Computational search for a given effective hole mass in crystals that contain magnesium

The search concerns which of 9 crystals that contain magnesium has an effective hole mass of 0.54 mₑ to within 0.05 mₑ. Candidates are evaluated one by one using r2SCAN in the unnamed plane-wave code. The band gap of each candidate, as known from earlier calculations, is listed in the following table.

| candidate | structure | band gap (eV) |
|---|---|---|
| SrMgO4 | I422 | 3.202 |
| Mg2SiGeN4 | P2_1 | 4.056 |
| MgAl2SnO6 | R32 | 2.292 |
| Mg2GeSnS6 | R3 | 1.514 |
| CaMgSi2P4 | I-4 | 1.634 |
| MgSn3O4 | Cm | 1.329 |
| MgCd2Hg3S6 | Cm | 0.761 |
| Mg2ZnHgTe4 | I-42m | 1.457 |
| MgAs2O6 | C2/m | 3.266 |

The choice of candidates is guided by earlier results for crystals that contain magnesium, in which those with a larger band gap mostly show a larger effective hole mass. The search begins with SrMgO4, for which an effective hole mass of 1.42 mₑ is calculated. Since this result is too high, a crystal with a smaller band gap is selected next: MgAl2SnO6, with 2.292 eV, which gives 0.75 mₑ. From a straight line through the two most recent results, a band gap of about 2.007 eV is expected to meet the target. CaMgSi2P4 (1.634 eV) comes closest among those left and gives 0.51 mₑ. This result is within the tolerance, so this crystal was identified as the one sought.